## GeSnO4 (Pmn2_1): finding the biaxial strain in the (001) plane that gives a chosen volume per atom

Which biaxial strain in the (001) plane gives GeSnO4 (Pmn2_1) a volume per atom of 11.072 Å³, within 0.010 Å³? To find out, we ran PBE calculations in VASP 6.6.1 at several settings. We were able to run the calculations at -2.4, -1.6, -0.8 and 0 %, and at no other settings.

A first calculation at 0 % gives a value of 11.155 Å³.

With the value too high, the choice of the next setting follows from the fact that stretching a crystal usually gives it more volume. Accordingly, -0.8 % is tried next, and it yields 11.079 Å³.

The result is close enough to the target of 11.072 Å³, and the search stops after two runs.